Search across 15 crystals that contain tungsten. Target density of states near the Fermi level: 0.50 states/eV per atom ± 0.02 states/eV per atom. Each candidate is run with LDA in VASP. Earlier calculations supply volume per atom for all candidates, listed below.

| candidate | structure | volume per atom (Å³) |
|---|---|---|
| NbW5 | Cmmm | 15.74 |
| ZrWN | P3m1 | 13.52 |
| HfW3Si5 | Cm | 14.48 |
| Nb3Al2W3 | Pmm2 | 15.75 |
| Nb3AgPtW3 | Pmmm | 16.13 |
| Rh2W | Cmcm | 13.83 |
| HfWO4 | I-4m2 | 12.01 |
| ZrHfW2N2 | P4mm | 13.00 |
| HfNb2WN4 | P2/m | 10.40 |
| TaWSi | Cmcm | 15.34 |
| HfWN | Cm | 13.02 |
| W2Ge3 | I4/mmm | 14.74 |
| Ta3Al5W2 | P4/mmm | 15.57 |
| TiW3N4 | P-6m2 | 9.73 |
| Pt2WMo | P4/mmm | 14.80 |

Among crystals that contain tungsten, earlier results link a larger volume per atom to a higher density of states near the Fermi level in most cases. The search uses this to pick the next candidate.

Starting point HfWN, result 0.31 states/eV per atom.

Result too low. Next candidate W2Ge3, volume per atom 14.74 Å³, larger than before. Result 0.50 states/eV per atom.

This crystal meets the target within tolerance. The search stops here.